Which of the crystals that contain hafnium has the wanted minimum direct gap?

Using GPAW 26.7.0 with HSE06@PBE, candidates from 15 crystals that contain hafnium are calculated one by one until the minimum direct gap matches 2.05 eV within 0.10 eV. The crystal structures were relaxed beforehand with PBE, a different method from the one used for these values.

Below, the known mean atomic mass of each candidate is listed:

```json
[
  {"candidate": "Hf3SnO8", "structure": "Cmmm", "mean atomic mass (u)": 65},
  {"candidate": "BaSrHf2O6", "structure": "I-42m", "mean atomic mass (u)": 68},
  {"candidate": "Sr2ZrHfO6", "structure": "P4mm", "mean atomic mass (u)": 54},
  {"candidate": "Ba4ZrHf3S2O10", "structure": "P4mm", "mean atomic mass (u)": 70},
  {"candidate": "ZrHf2SiO8", "structure": "Cm", "mean atomic mass (u)": 50},
  {"candidate": "ZrHfS4", "structure": "I-4m2", "mean atomic mass (u)": 66},
  {"candidate": "ZrHf3O8", "structure": "Pmm2", "mean atomic mass (u)": 63},
  {"candidate": "HfSO", "structure": "P2_13", "mean atomic mass (u)": 76},
  {"candidate": "SrHf2PbO6", "structure": "P4/mmm", "mean atomic mass (u)": 75},
  {"candidate": "CsHf2AlS5O", "structure": "Amm2", "mean atomic mass (u)": 69},
  {"candidate": "Hf5SnN8", "structure": "F-43m", "mean atomic mass (u)": 80},
  {"candidate": "BaSrZrHfO6", "structure": "F-43m", "mean atomic mass (u)": 59},
  {"candidate": "Li6Hf2Se7", "structure": "C2/c", "mean atomic mass (u)": 63},
  {"candidate": "Hf2SiN4", "structure": "Cc", "mean atomic mass (u)": 63},
  {"candidate": "Li2HfWO6", "structure": "C2", "mean atomic mass (u)": 47}
]
```

To pick the next candidate, we use a trend seen in earlier results for crystals that contain hafnium: a higher mean atomic mass mostly comes with a smaller minimum direct gap.

First, ZrHf2SiO8 is calculated, giving 5.62 eV. Since the result is too high, we pick a crystal with a higher mean atomic mass, namely SrHf2PbO6 (75 u), and get 4.56 eV. Too high. A higher mean atomic mass is needed, so Hf5SnN8 (80 u) is next, giving 2.00 eV. The search among the candidates therefore ends with this crystal, whose result lies within the tolerance.